Tuning the minimum optical phonon frequency of AlBN2 (P-4m2) by biaxial strain in the (100) plane

The task is to locate the biaxial strain in the (100) plane at which AlBN2 (P-4m2) reaches a minimum optical phonon frequency of 428.20 cm⁻¹, with a tolerance of 0.30 cm⁻¹. Calculations were done with PBE in VASP. Runs are available only at -2, -1, 0, +1 and +2 %.

The first run, at 0 %, gives 425.68 cm⁻¹. Too low. With only one point the direction is unclear, so +2 % was tried next, giving 412.59 cm⁻¹. The value moved away from the target. At -1 %, on the other side, it is 427.50 cm⁻¹. Since the last step moved toward the target without reaching it, the next run is at -2 %. Result: 428.17 cm⁻¹. Since this is within tolerance, the search ends after four runs.